Here I looked for the share of In replaced by Y that gives Ga3InN4 (Pm) a lattice parameter c of 5.793 Å, allowing a deviation of 0.008 Å. All runs used r2SCAN in the unnamed plane-wave code. Since the calculations can only be done at 0, 33.3, 66.7 and 100 %, the question really comes down to which of these settings gets closest.

Starting at 0 %, the value is 5.693 Å. Starting at an extreme setting has a useful consequence here: the value was too low, so every remaining candidate lies on the same side. The next run used 33.3 % and returned 5.748 Å. Drawing a straight line through the last two results puts the target at roughly 61 %. The closest setting I could use is 66.7 %, and it gives 5.795 Å. That is within the tolerance, so the search stops here.